Finding the strain along [1-100] under uniaxial stress at which CuGeSb2Te5 (P3m1) reaches a set mean nearest-neighbour distance

At which strain along [1-100] under uniaxial stress does the mean nearest-neighbour distance of CuGeSb2Te5 (P3m1) come to 2.9000 Å? The tolerance is 0.0020 Å. Runs are done with rev-vdW-DF2 in VASP. Calculations can be done for -1.5, -1, -0.5 and 0 % and for no other settings.

At 0 %, the first calculation gives 2.9298 Å. Stretching a crystal usually moves its atoms apart. The value so far is too high. So -1 % is tried next. It gives 2.8923 Å. The results at -1 % and 0 % lie on either side of the target. -0.5 % sits between them and gives 2.9000 Å. The target was 2.9000 Å. This result is within the tolerance. No further runs are needed.